The question here is which of 11 crystals that contain beryllium has an effective electron mass of 0.27 mₑ to within 0.02 mₑ. We calculate the effective electron mass candidate by candidate with r2SCAN, using VASP. For reference, the table below lists the band gap of each candidate, taken from earlier calculations.

```
candidate           band gap (eV)
Be7HgTe8 (Pm)               1.389
ZnBeSn2As4 (I-42m)          0.469
Zn3Be2Se4S (R3m)            2.639
Zn2BeF6 (C222)              5.591
BeCdGe2As4 (I-4)            0.628
Be4Te3Se (P-43m)            2.365
Mg3Be3Cd2S8 (Cmm2)          3.447
MgBeHg2Te4 (P3m1)           0.573
Be2Hg2SeS3 (P3m1)           0.784
MgBeCd2Te4 (P3m1)           1.736
BeSO4 (F-43m)               6.759
```

For crystals that contain beryllium, earlier results indicate that the effective electron mass is mostly larger where the band gap is larger. We rely on this when choosing candidates.

The search starts with Zn2BeF6, which gives 0.70 mₑ. The result exceeds the target, which points to a smaller band gap. We therefore take Be7HgTe8 (1.389 eV) and obtain 0.27 mₑ. This is close enough to 0.27 mₑ to satisfy the tolerance, and we take this crystal as the result.